# Matching the mean nearest-neighbour distance to a target across crystals of space group P-1

Which of 12 crystals of space group P-1 has a mean nearest-neighbour distance of 2.868 Å, within 0.050 Å? The mean nearest-neighbour distance is calculated with PBE+D3(BJ) in VASP, one candidate at a time.

For all candidates, the mean atomic mass is known in advance:

| candidate | mean atomic mass (u) |
|---|---|
| Re3Se4Cl | 114 |
| ZrBr2Cl2 | 64 |
| HfSnCl8 | 58 |
| TeI | 127 |
| LiAgAu2I8 | 127 |
| InSbTe3 | 124 |
| IO3 | 44 |
| Sb8Te10SeS | 118 |
| VAsO5 | 29 |
| Sb4Te5S | 116 |
| Zr3Se2S4 | 62 |
| CuC2S2N2 | 26 |

The mean atomic mass serves as a guide here, since earlier results for crystals of space group P-1 show that a higher mean atomic mass mostly comes with a larger mean nearest-neighbour distance. The first candidate is Zr3Se2S4, with a mean nearest-neighbour distance of 2.582 Å. The value falls short of the target, so the next candidate has a higher mean atomic mass. ZrBr2Cl2, at 64 u, gives 2.459 Å. The result for ZrBr2Cl2 moved away from the target, against the rule of thumb, so the mean atomic mass is not all that matters. Since that is too low, Re3Se4Cl, with a higher mean atomic mass of 114 u, is next. Result: 2.483 Å. Too low, so next comes a crystal with a higher mean atomic mass: TeI, at 127 u. It gives 2.897 Å. It meets the target 2.868 Å, and the search ends with this crystal.